Minimum direct gap across crystals that contain gallium: locating a wanted value

We look for a crystal among 12 crystals that contain gallium with a minimum direct gap of 1.50 eV, to within 0.07 eV. Each candidate is calculated separately, using r2SCAN in VASP. To guide the choice, here is the mean atomic mass of every candidate, known before the search.

\begin{tabular}{lr}
\hline
candidate & mean atomic mass (u) \\
\hline
YGa2N3 (Immm) & 45 \\
Al4GaAs3P2 (I-4m2) & 46 \\
GaN (P6\_3/mmc) & 42 \\
Ga3P2N (Cc) & 48 \\
CaGa2P2 (P6\_3/mmc) & 48 \\
Al2GaIn2Sb5 (Cm) & 96 \\
AlGaIn2Sb4 (P-4m2) & 102 \\
Ga4CdSb4S (R3m) & 91 \\
AlGaIn2S6 (P-6m2) & 52 \\
KGaSe2 (I-42d) & 67 \\
AlGa3P4 (P-43m) & 45 \\
AlGa3O6 (R-3) & 33 \\
\hline
\end{tabular}

Earlier results for crystals that contain gallium show that those with a higher mean atomic mass mostly have a smaller minimum direct gap. This guides which candidate to try next.

Our first calculation, for GaN, gives a minimum direct gap of 1.84 eV.

Too high, so we choose a higher mean atomic mass. The next candidate is Ga3P2N (48 u), which gives 1.47 eV.

Since this matches 1.50 eV within the tolerance, the search ends with this crystal.